## Looking through crystals with the spinel structure for the right bulk modulus

Among 8 crystals with the spinel structure, I'm looking for one whose bulk modulus comes to 277.14 GPa, within 3.00 GPa. Method: r2SCAN in VASP, one candidate per run. From earlier calculations, the formation energy of each candidate is already known:

| candidate | formation energy (eV/atom) |
|---|---|
| MgAl2O4 | -3.3202 |
| MgGa2O4 | -2.4117 |
| SiSn2N4 | -0.1712 |
| Zr2SiN4 | -1.3738 |
| Ge2SiN4 | -0.3815 |
| Y2CdSe4 | -1.7948 |
| Mg2SiO4 | -3.0795 |
| Hf2SiN4 | -1.5142 |

For crystals with the spinel structure, previous results show the bulk modulus is mostly higher where the formation energy is higher. We use this to pick the next candidate. Candidate 1 is Hf2SiN4, with a bulk modulus of 256.74 GPa. That's too low, so next is a crystal with a higher formation energy: Zr2SiN4, at -1.3738 eV/atom. It gives 241.39 GPa. Against the rule of thumb, Zr2SiN4 moved away from the target. Formation energy is a guide, not the whole story. Since the value is too low, the next candidate should have a higher formation energy. We choose Ge2SiN4 (-0.3815 eV/atom), which gives 275.42 GPa. So this crystal is the one, and no further candidates need checking.